We search among 10 crystals of three elements for one with a mean nearest-neighbour distance of 2.81 Å. A difference of 0.03 Å is allowed. Each candidate is calculated in turn with PET-OMat-S in UPET.

The known values of the mean atomic mass are these:

| candidate | structure | mean atomic mass (u) |
|---|---|---|
| Ga4In3Sb7 | R3m | 105.41 |
| Mn3Co3Si2 | P-4m2 | 49.72 |
| Zr4TiN5 | R-3m | 48.28 |
| AlNiO3 | R-3 | 26.73 |
| Ru2ReSi | Heusler | 104.11 |
| ZnSnSe2 | R-3m | 85.51 |
| Ni2SeS | P-3m1 | 57.10 |
| Si3Pb2C5 | Cm | 55.87 |
| TaNb3O8 | Cmmm | 48.97 |
| Ti4CN3 | Cmmm | 30.69 |

For crystals of three elements, earlier results link mean atomic mass and mean nearest-neighbour distance. Where the mean atomic mass is higher, the mean nearest-neighbour distance is mostly larger too. This helps us pick candidates.

1. We begin with Mn3Co3Si2 and obtain 2.49 Å.
2. Too low. We need a higher mean atomic mass, so we take ZnSnSe2 (85.51 u). It gives 2.80 Å.

So this is the crystal we were looking for.